I looked for a maximum atomic spin moment of 4.182 μB, within 0.080 μB, among 11 crystals that contain tellurium. Each candidate was calculated in turn, using PBE in Quantum ESPRESSO.

From earlier calculations, the candidates have the following mean nearest-neighbour distances.

| candidate | mean nearest-neighbour distance (Å) |
|---|---|
| MnCrTe2 (P4/mmm) | 2.8744 |
| NaLiMn2Te4 (Pm) | 2.7245 |
| MnCdTe2 (I-42d) | 2.7574 |
| CsCrP2Te7 (C2) | 2.6743 |
| Fe6TeSe5 (R32) | 2.4769 |
| Cr2TeSe (P-6m2) | 2.7522 |
| Mn2TeS (C2/m) | 2.6307 |
| Mn2TeSe (P-4m2) | 2.6297 |
| Mn2TeSe (P3m1) | 2.6122 |
| MnCoTe2S2 (Pm) | 2.3804 |
| CaOsTeO2 (P4/mmm) | 2.3197 |

For crystals that contain tellurium, earlier results show a clear trend. A larger mean nearest-neighbour distance usually means a larger maximum atomic spin moment. So I picked candidates with that in mind.

First up was Fe6TeSe5. The result was 2.795 μB.

That falls short. A crystal with a larger mean nearest-neighbour distance should help, so I ran CsCrP2Te7, whose mean nearest-neighbour distance is 2.6743 Å. It gave 2.828 μB.

Too low. Next was MnCrTe2, with a larger mean nearest-neighbour distance of 2.8744 Å. The result was 4.255 μB.

That matches 4.182 μB within the tolerance. This is the one. It took three runs.